Searching crystals that contain lead for a given mean nearest-neighbour distance

The mean nearest-neighbour distance is to be 3.17 Å, within 0.04 Å, for one of 14 crystals that contain lead. Candidates are calculated singly with r2SCAN, using VASP.

The mean atomic mass, already known for each candidate, is listed below.

```
candidate	structure	mean atomic mass (u)
CeCuPbO4	I4mm	67.84
InPbTe2	P4/mmm	144.31
CaZr2PbO6	Pmm2	52.57
Si3Ge5SnPb	P1	77.33
Nb6GaPb	Pm-3	104.29
Nb6PbS16	Amm2	55.55
Ti3Co3Si2Pb	P-62m	64.86
Ru4Si3Pb	R3	86.97
SnPb5Se6	P2/m	135.71
ZrAl2PbO6	P4/mmm	44.84
HfTi2Pb3O9	Pmm2	69.32
Nb2SnPb3O9	Pm	71.34
CsPbICl2	P4/mmm	107.58
GeSnPbC	Pmm2	102.64
```

We are guided by earlier results for crystals that contain lead: where the mean atomic mass is higher, the mean nearest-neighbour distance is mostly larger as well.

Starting with Ru4Si3Pb, the calculated mean nearest-neighbour distance is 2.44 Å.

The result is too low, so a crystal with a higher mean atomic mass comes next: InPbTe2, with a mean atomic mass of 144.31 u. It gives 3.20 Å.

The result agrees with the target of 3.17 Å within the tolerance, so this is the crystal sought.